Search across 8 crystals of space group R32. Target formation energy: -0.180 eV/atom ± 0.020 eV/atom. Each candidate is run with PET-OMAD-S in UPET. Earlier calculations supply mean nearest-neighbour distance for all candidates, listed below.

| candidate | mean nearest-neighbour distance (Å) |
|---|---|
| Al2Ru3Mo3 | 2.486 |
| Nb3Al2Mo3 | 2.582 |
| Nb3Al2W3 | 2.592 |
| Mo3P2C | 2.338 |
| TaNb2N3 | 2.212 |
| Au10SbAs | 2.885 |
| Cu5Sn | 2.594 |
| Mg5Pb | 3.178 |

Earlier results on crystals of space group R32 show a trend: where mean nearest-neighbour distance is larger, formation energy is mostly higher. Candidates are chosen with this in mind.

1. First candidate: Cu5Sn. Formation energy: 0.013 eV/atom.
2. The result is above target, so Al2Ru3Mo3, with a smaller mean nearest-neighbour distance of 2.486 Å, is next. It gives -0.173 eV/atom.

Match found after two runs: this is the crystal that was sought.